### Choosing the biaxial strain in the (001) plane for KLaZr2O6 (I-42m) to reach a set density

Which biaxial strain in the (001) plane gives KLaZr2O6 (I-42m) a density of 5.626 g/cm³, within 0.020 g/cm³? To find out, we ran r2SCAN calculations in VASP 6.6.1 at several settings. The available settings for this search are -2.4, -1.2, 0, +1.2 and +2.4 %, so the answer has to be taken from these alone.

The initial setting is 0 %, and it gives 5.455 g/cm³.
Because stretching a crystal usually lowers its density, a result that is too low tells us which side of the range to try next. We therefore choose -2.4 % and obtain 5.627 g/cm³.
This lies within the tolerance, which completes the search.
For reference, interpolation between the runs gives about -2.39 % as the setting for exactly 5.626 g/cm³.